## Finding the biaxial strain in the (001) plane that gives SnO2 (rutile) a chosen density

I want to find the biaxial strain in the (001) plane at which SnO2 (rutile) has a density of 6.967 g/cm³, within 0.020 g/cm³. For this I use rigid-ion Morse in LAMMPS. For this question I work with the settings -2, -1, 0, +1 and +2 % only, because those are the ones at which a run can be done.

My first calculation is at +1 %. It gives 6.875 g/cm³. I have a value that is too low. Because stretching a crystal usually lowers its density, the next setting to try is −1 %, and it yields 7.067 g/cm³. From a straight line through the two latest points I estimate about 0.0 %. So I run at 0 %, the nearest setting available, and find 6.971 g/cm³. This is near enough to 6.967 g/cm³, and the search is finished.